Finding a target ionisation energy among films that contain strontium

Which of 10 films that contain strontium has an ionisation energy of 2.94 eV, within 0.09 eV? We calculate the ionisation energy with LDA in VASP, one candidate at a time. The next table collects the band gap for each candidate, as found in earlier calculations.

```
candidate          crystal structure                     film  band gap (eV)
SrPb2S3(001)                       –   9 Å, Pb at the surface            1.0
SrS(001)                           –   9 Å, Sr at the surface            2.2
SrAgAs(11-20)               P6_3/mmc                    4.4 Å            0.6
Sr2HfTiO6(100)                  I4/m                    5.5 Å            3.6
BaSrCuBrO2(11-20)                R3m                    8.2 Å            1.5
Sr3Ca2O5(010)                   C2/m                    5.2 Å            1.3
SrF2(110)                   fluorite                    6.0 Å            5.5
SrHfN2(11-20)                   R-3m                    6.6 Å            0.9
SrCd2Sn3O9(0001)                   –  15 Å, Sr at the surface            1.7
SrO(110)                   rock salt                    3.6 Å            1.9
```

Earlier results on films that contain strontium point to a trend: where the band gap is larger, the ionisation energy is mostly higher. This trend guides the choice.

We begin the search with SrO(110) and obtain 3.49 eV. The value is too high. Next comes Sr3Ca2O5(010), whose band gap of 1.3 eV is smaller, and it gives 3.37 eV. That is too high, so we turn to a crystal with a smaller band gap: SrHfN2(11-20), with 0.9 eV. It gives 2.98 eV. The result lies within the tolerance of the target, which makes this the crystal we seek.